**Selection of a crystal by formation energy from crystals of three elements**

Target: a formation energy of -0.864 eV/atom, within 0.080 eV/atom. Candidates: 12 crystals of three elements. Method: SevenNet-0 in SevenNet, one candidate per run. Each candidate has a mean nearest-neighbour distance from earlier calculations. These are listed below.

| candidate | mean nearest-neighbour distance (Å) |
|---|---|
| NbSbO5 (Cmc2_1) | 1.9572 |
| Zr2Hf2C (P4/mmm) | 2.4761 |
| Ni3PtSi2 (P-3m1) | 2.3859 |
| CaCuO2 (P4/mmm) | 2.0805 |
| Zn2SiO4 (I-42d) | 1.7511 |
| Nb2SiC (R-3m) | 2.3394 |
| Nb3SbO10 (Cm) | 1.9238 |
| Ce2TeS2 (P-3m1) | 2.9047 |
| HfTiC2 (R-3m) | 2.2373 |
| MnAl2Ni (P4/mmm) | 2.5176 |
| CuBiTe2 (P-4m2) | 2.7206 |
| CoAu5Sn6 (P-3m1) | 2.7782 |

Previous results on crystals of three elements indicate that the formation energy is mostly higher when the mean nearest-neighbour distance is larger. This trend directs the search. For CoAu5Sn6, the first candidate, the formation energy is -0.171 eV/atom. Above target, so the next candidate is Zr2Hf2C, with a smaller mean nearest-neighbour distance of 2.4761 Å. It gives -0.385 eV/atom. By a linear estimate, the target corresponds to a mean nearest-neighbour distance of about 1.7999 Å. Among the remaining crystals, Zn2SiO4 at 1.7511 Å is closest. It gives -2.059 eV/atom. Fitting a straight line to the last two points places the target near a mean nearest-neighbour distance of 2.2686 Å. HfTiC2, with 2.2373 Å, is nearest among those left and yields -0.916 eV/atom. The search ends with this crystal.